# Screening crystals that contain phosphorus by effective electron mass

This part records a search among 10 crystals that contain phosphorus for an effective electron mass of 0.074 mₑ, within 0.010 mₑ. Each candidate was calculated on its own with PBE in GPAW. I took the crystal structures as relaxed with PBEsol and did not relax them again. Each candidate's minimum direct gap is known from earlier calculations and is given in the following table.

| candidate | structure | minimum direct gap (eV) |
|---|---|---|
| SrIn2P2 | P6_3/mmc | 0.4 |
| AlGa4InAs2P4 | Cm | 1.3 |
| LiAlPF | P6_3mc | 1.7 |
| In3AsP2 | I-4m2 | 0.3 |
| CaBe2P2 | P-3m1 | 1.5 |
| SrZn2P2 | P-3m1 | 1.0 |
| BaLiGaP2 | I-4m2 | 0.5 |
| Al3Ga2InP6 | Cm | 1.7 |
| MgGeP2 | I-42d | 1.4 |
| Ga5As2P3 | Imm2 | 1.3 |

For crystals that contain phosphorus, the earlier data suggest a pattern: the minimum direct gap and the effective electron mass mostly rise together. So when I needed a larger effective electron mass, I looked at candidates with a larger minimum direct gap.

For the first candidate, BaLiGaP2, I obtained 0.303 mₑ.

That is too high, so I moved to a crystal with a smaller minimum direct gap: In3AsP2, at 0.3 eV. It gave 0.026 mₑ.

Following a straight line through the last two results leads to a minimum direct gap of about 0.3 eV. I ran SrIn2P2, the nearest remaining candidate at 0.4 eV, and obtained 0.071 mₑ.

That is the crystal I was looking for: SrIn2P2, with 0.071 mₑ, found in three runs.